Picking one of the crystals that contain caesium by its formation energy

We have 10 crystals that contain caesium. We want one with a formation energy of −1.2029 eV/atom, give or take 0.0400 eV/atom. Each candidate is calculated separately with PET-MAD-S 1.6 in UPET.

From earlier calculations, we already know the volume per atom of each candidate. Here they are.

| candidate | structure | volume per atom (Å³) |
|---|---|---|
| Cs4SnPI3 | P-6m2 | 57.15 |
| CsInTeSe | Pmm2 | 43.05 |
| CsRb3Ba4I12 | Pm | 48.01 |
| Cs2InAgCl6 | Fm-3m | 29.11 |
| CsHgF3 | cubic perovskite | 19.29 |
| Cs2CaZnBr6 | Fm-3m | 33.08 |
| Cs2LiGaI6 | P4/mmm | 39.93 |
| CsKAgSbCl6 | P4/nmm | 30.14 |
| Cs2NaBiF6 | P4/mmm | 19.72 |
| CsRbTlSbCl6 | F-43m | 35.64 |

Here is a rule of thumb for crystals that contain caesium. When the volume per atom is larger, the formation energy is mostly higher, too. Earlier results support this, and we use it to choose.

The search begins with CsRb3Ba4I12. Its formation energy is −2.1178 eV/atom.

The result is too low, so the next volume per atom should be larger. Cs4SnPI3 has 57.15 Å³. It gives −1.1971 eV/atom.

This is close enough to −1.2029 eV/atom. So this crystal is the one we wanted.